We now ask at which biaxial strain in the (001) plane the density of Si7Sn (Amm2) reaches 3.09 g/cm³, to within 0.01 g/cm³, and we answer this with calculations using r2SCAN in VASP. The calculations, however, can be carried out only at -2, -1, 0, +1 and +2 %, so any answer has to come from among these settings.

Our first run is made at 0 % and returns 3.01 g/cm³. To correct a value that is too low, we use the fact that stretching a crystal usually lowers its density. It points to −1 % as the next setting, for which we find 3.05 g/cm³. A linear estimate from the last two runs places the target near −2.0 %. The nearest setting we can use is −2 %, and there the calculation gives 3.09 g/cm³. Since this is within the tolerance of the target, the search ends at this point.